For Zr2TiPdSi4 (Pm), we ask which strain along [001] under uniaxial stress gives a volume per atom of 16.41 Å³, with a tolerance of 0.01 Å³, and answer it with r2SCAN runs in VASP. Runs can be performed at 0, +1.5, +3 and +4.5 %, but not at any intermediate setting.

A first run at +1.5 % gives 16.32 Å³. The value we have is too low, and stretching a crystal usually gives it more volume. This places the next run at +4.5 %, which returns 16.52 Å³. Drawing a straight line through the latest two points puts the target near +2.9 %. At +3 %, the closest setting, the result is 16.42 Å³. This matches the target of 16.41 Å³ within the tolerance, so the search ends.